# Screening crystals of space group I4/mmm that contain selenium for a target elastic constant C13

This section reports on a search among 12 crystals of space group I4/mmm that contain selenium for one with an elastic constant C13 of 32.44 GPa, with a tolerance of 1.00 GPa. Each candidate is calculated in turn with PBEsol in VASP.

Earlier calculations give the following values of the formation energy for the candidates.

| candidate | formation energy (eV/atom) |
|---|---|
| KCu2Se2 | -0.53 |
| Bi2SeO2 | -1.05 |
| TlCu2Se2 | -0.24 |
| Ba2HfSe2S2 | -1.94 |
| SrCu2Se2 | -0.84 |
| Ge3Te2Se | -0.12 |
| SnPb4Se2S3 | -0.51 |
| ZnPb2TeSe2 | -0.37 |
| Sn4PbSe5 | -0.47 |
| BaAg2Se2 | -0.88 |
| SnPb2SeS2 | -0.51 |
| SnPb4Se5 | -0.52 |

For crystals of space group I4/mmm that contain selenium, a higher formation energy has mostly been accompanied by a lower elastic constant C13 in earlier results. This relation is used to direct the search.

The search started from Ge3Te2Se, for which the calculated elastic constant C13 is 1.32 GPa. The result lies below the target. Accordingly, Bi2SeO2 was selected, whose formation energy of -1.05 eV/atom is lower. Its calculation yielded 47.79 GPa. Joining the last two results by a straight line gives a formation energy of about -0.74 eV/atom for the target. Among those left, SrCu2Se2 (-0.84 eV/atom) is nearest, and its result was 47.67 GPa. The last result is too high, so a crystal with a higher formation energy was taken next: ZnPb2TeSe2, with a formation energy of -0.37 eV/atom. It gave 22.41 GPa. The last two results, taken on a straight line, point to a formation energy of approximately -0.56 eV/atom. This is best matched among the remaining crystals by KCu2Se2, with -0.53 eV/atom. The result was 31.78 GPa. This crystal meets the requirement, and the search is accordingly closed.